This search uses LAK in VASP to calculate the Fermi velocity of 17 crystals of space group P-6m2, one at a time, until one comes to 5.04 ×10⁵ m/s within 0.20 ×10⁵ m/s. The geometries come from an earlier relaxation with PBE. For every candidate, the mean atomic mass is known in advance, as the table shows.

| candidate | mean atomic mass (u) |
|---|---|
| LaGaGe | 93.8 |
| ZrMoN2 | 53.8 |
| HfWN2 | 97.6 |
| Fe2BiP | 87.9 |
| Co2NiRu | 69.4 |
| CoBC | 27.3 |
| HfVN2 | 64.4 |
| ZrTiN2 | 41.8 |
| TaNbN2 | 75.5 |
| AlCo2Ni | 50.9 |
| Pd2TeSe | 104.9 |
| OsBC | 71.0 |
| Co2NiPd | 70.7 |
| HfTiN2 | 63.6 |
| NbMoN2 | 54.2 |
| Hg2AsF | 123.8 |
| ZrCrN2 | 42.8 |

In earlier results for crystals of space group P-6m2, a higher Fermi velocity mostly came with a higher mean atomic mass, so the mean atomic mass serves as a guide. The search opens with OsBC, and the result is 5.59 ×10⁵ m/s. Above target. Next is HfTiN2, chosen for its lower mean atomic mass (63.6 u), and it gives 4.91 ×10⁵ m/s. That is a match, which ends the search after two runs.